Matching a wanted gap between filled and empty levels within tin-doped crystals

Using VASP 6.6.1 with r2SCAN, we calculate the gap between filled and empty levels of 9 tin-doped crystals one by one until one comes to 2.77 eV, within 0.05 eV. Earlier calculations give the distance to the site's neighbours of each candidate:

```
candidate   crystal structure                      defect  mean distance to neighbours (Å)
BPO4                      I-4  Sn-doped, cell of 48 atoms                             2.07
GaCd2AgTe4              I-42m  Sn-doped, cell of 32 atoms                             2.91
Al2GaInSb4               Amm2  Sn-doped, cell of 32 atoms                             2.90
AlGeP                    P3m1  Sn-doped, cell of 24 atoms                             2.56
Ga2InSb2As              I-4m2  Sn-doped, cell of 30 atoms                             2.82
BiVO4                  I4_1/a  Sn-doped, cell of 24 atoms                             2.36
HfTiO4                 I4_1md  Sn-doped, cell of 36 atoms                             2.06
ZnS                    P6_3mc  Sn-doped, cell of 32 atoms                             2.69
YScAl2N4                 P2/m  Sn-doped, cell of 32 atoms                             2.24
```

Candidates are chosen using a trend seen in earlier results for tin-doped crystals. Those with a larger distance to the site's neighbours mostly show a smaller gap between filled and empty levels.

1. The first result, for Sn-doped YScAl2N4, is 0.00 eV.
2. This is too low, so the next candidate has a smaller distance to the site's neighbours: Sn-doped HfTiO4, with 2.06 Å. It gives 2.77 eV.

That meets the target of 2.77 eV within the tolerance. The search ends here, after two runs.